The question is which pressure brings the lattice parameter a of SrO (CsCl type) to 3.0700 Å within 0.0080 Å. It is answered by runs with MACE-MPA-0+D3(BJ) in MACE 0.3.16. Results can be obtained at 0, 5, 10, 15 and 20 GPa only.

The search begins at 0 GPa, which gives 3.1239 Å. So far the value is too high. It is known that pressure usually shortens the lattice parameters. This points to 10 GPa as the next setting. The result is 3.0321 Å.

The linear estimate from the last two runs is about 5.9 GPa. The next run uses the nearest available setting, 5 GPa, and gives 3.0735 Å. This lies within the tolerance. The search ends after three runs.